At which pressure does the lattice parameter a of MgSiO3 (R-3) come to 4.679 Å, within 0.004 Å? Calculations with PBEsol, run in VASP, are used to answer this. The available settings are limited to 0, 3, 6, 9 and 12 GPa.

First, 0 GPa is tried, giving 4.748 Å. So far the result is too high. It is known that pressure usually shortens the lattice parameters. The next setting was therefore 3 GPa, which gave 4.729 Å. A straight line through the last two runs reaches the target at about 10.9 GPa. The nearest available setting, 12 GPa, gives 4.677 Å. This result lies within the tolerance, so no further runs are needed. Total: three runs.